I look for the share of Mg replaced by Hf that gives MgB2 (P6/mmm) a density of 11.38 g/cm³, within 0.40 g/cm³. Method: PBEsol, run in VASP 6.6.1. I have no settings other than 0, 33.3, 66.7 and 100 % to work with.

At 33.3 % the result is 5.61 g/cm³.

Too low. One run does not show which way to go, so I try 0 %. It gives 2.68 g/cm³.

A straight line through the last two runs reaches the target at about 99 %. The nearest setting available is 100 %, which gives 11.38 g/cm³.

This is close enough to 11.38 g/cm³. The search ends after three runs.